The Young's modulus as a search criterion across crystals of space group Pm

We search 12 crystals of space group Pm for a Young's modulus of 52.7 GPa. The tolerance is 5.0 GPa. Candidates are calculated one after the other with PET-OMat-S in UPET 0.3.1. The mean nearest-neighbour distance of the candidates, from earlier calculations, is listed below.

```
candidate    mean nearest-neighbour distance (Å)
NbCo4Ni3Si4                               2.3403
Mn4RhIr3Si4                               2.4320
Al8SbAs7                                  2.4923
Fe3NiSbAs7                                2.3668
Cd5TeSe3S                                 2.6683
MnFe4Co3Pt2                               2.4813
TaNb2PdSi4                                2.5413
VNi2PtSi4                                 2.3314
Si7Sn                                     2.3903
Ge2SnN4                                   1.8825
AlGa3Sb2As2                               2.5361
YAl3Ga3InN8                               1.9559
```

Earlier results for crystals of space group Pm show that a larger mean nearest-neighbour distance mostly goes with a lower Young's modulus. This guides the choice. We start with MnFe4Co3Pt2. It gives 180.7 GPa. This is too high, so a crystal with a larger mean nearest-neighbour distance is next: Cd5TeSe3S, with 2.6683 Å. It gives 41.1 GPa. Below the target, the search moves to a smaller mean nearest-neighbour distance and takes TaNb2PdSi4 (2.5413 Å). This gives 142.3 GPa. The search ended without a match. The results so far and the search rule place the wanted mean nearest-neighbour distance between 2.5413 Å and 2.6683 Å. No untried candidate falls in that range. The closest result was that of Cd5TeSe3S, at 41.1 GPa.